A search through crystals that contain zinc for a wanted value of band gap on the k-point mesh

Calculations with PBE+U in VASP, one candidate at a time, are used to find which of 13 crystals that contain zinc has a band gap on the k-point mesh of 1.26 eV, within 0.10 eV. A gap below 0.1 eV counts as zero. We already know the mean atomic mass of all candidates:

| candidate | structure | mean atomic mass (u) |
|---|---|---|
| Eu2Zn6Ge3 | P-62m | 83 |
| KZn3FeF9 | P-6c2 | 33 |
| Li3V8ZnO16 | P-4m2 | 27 |
| Na2VZnF7 | Imma | 27 |
| Nb2VZnO8 | P2 | 36 |
| Gd5Zn3Au9Si4 | P-6 | 137 |
| Ba3ZnCrO6 | R-3c | 57 |
| La2EuZnNi3 | Cmcm | 96 |
| VZnInO4 | P222_1 | 42 |
| ZnFeS3O8 | C2 | 27 |
| Gd3ZnGa8Ag2 | Immm | 94 |
| ZnCrCu2O4 | C222_1 | 39 |
| Gd6Zn16Cu7 | I-42m | 84 |

We can be guided by a trend seen before in crystals that contain zinc: those with a higher mean atomic mass mostly have a smaller band gap on the k-point mesh. Our first choice is Na2VZnF7, which gives 2.48 eV. This is too high, so we turn to a crystal with a higher mean atomic mass: Gd6Zn16Cu7, with 84 u. It gives 0.00 eV. Drawing a straight line through the last two points, we expect the target near a mean atomic mass of 55 u. The closest remaining candidate is Ba3ZnCrO6, at 57 u, which yields 1.27 eV. We have found the crystal we were looking for, which ends the search.